Among 16 crystals of space group Cm that contain phosphorus, a crystal is sought with a formation energy of -0.137 eV/atom, within a tolerance of 0.020 eV/atom. The formation energy of each candidate is calculated in turn with PBEsol, using Quantum ESPRESSO. The volume per atom of each candidate is known from earlier calculations and is listed below.

```
candidate    volume per atom (Å³)
AsP2N5                     10.185
In4As2PN                   23.785
Al7AsP6                    20.762
B6PN5                       6.774
In4BiSbP2                  30.573
InPN2O                     13.234
AlGaPN                     14.966
Al6SbAs4P                  23.398
Al6SbAs3P2                 22.944
GaIn3P4                    23.940
Al4SbAsP2                  22.965
Ga4In2As3P3                23.033
WMoP3N                     12.995
In4AsP3                    26.091
GaInSbP                    26.663
AlIn2AsP2                  24.416
```

In earlier results for crystals of space group Cm that contain phosphorus, the volume per atom and the formation energy mostly rise together, those with a larger volume per atom having a higher formation energy. This serves as a guide to the choice. The first candidate is Al4SbAsP2, for which the formation energy comes out as -0.393 eV/atom. The result lies below the target. A candidate with a larger volume per atom is therefore selected, namely In4BiSbP2, at 30.573 Å³, and its calculation yields -0.031 eV/atom. On a linear estimate, the target should be met at a volume per atom near 28.345 Å³. GaInSbP, with a volume per atom of 26.663 Å³, is the nearest of the remaining crystals and gives -0.163 eV/atom. The search concluded without a result after three runs. Taken together with the guiding criterion, the computed values indicate a volume per atom between 26.663 Å³ and 30.573 Å³ for the sought crystal, but no untried candidate lies within that range. Of the crystals studied, GaInSbP came nearest, with -0.163 eV/atom.